For LaTe3 (Cmcm), we vary the strain along [010] under uniaxial stress until the volume per atom matches 31.636 Å³ to within 0.040 Å³, calculated with PBE+D3(BJ) in VASP 6.6.1. No setting other than -1, 0, +1 and +2 % can be sampled.

The search begins at 0 %, with a result of 31.131 Å³. +1 % is chosen next because the value is too low and stretching a crystal usually gives it more volume. This run gives 31.384 Å³. Drawing a straight line through the last two results points to about +2.0 %. The run at +2 %, closest to this, gives 31.649 Å³. The result is close enough to the target of 31.636 Å³, so no further runs are needed.